### Matching a required band gap of InS (single layer) through the share of In replaced by Ga

The question was at which share of In replaced by Ga InS (single layer) would have a band gap of 3.19 eV, to within 0.03 eV. Calculations with HSE06@PBE in GPAW 26.7.0 were used to answer it. The crystal structures used here had been relaxed beforehand with PBEsol. Calculations could be done only for the settings 0, 33.3, 50, 83.3 and 100 %, and no values between or beyond these were available.

The first setting tried was 33.3 %, and the result was 3.02 eV. The value was below the target. Since one run could not show the direction, a second run was made at 83.3 %, which gave 3.26 eV. Because the target lay between the values at 33.3 % and 83.3 %, the next run was placed at 50 %, in between, and it gave 3.18 eV. This was within the tolerance of the target, so the search ended. Interpolating between the runs, exactly 3.19 eV would have been reached at about 54.2 %.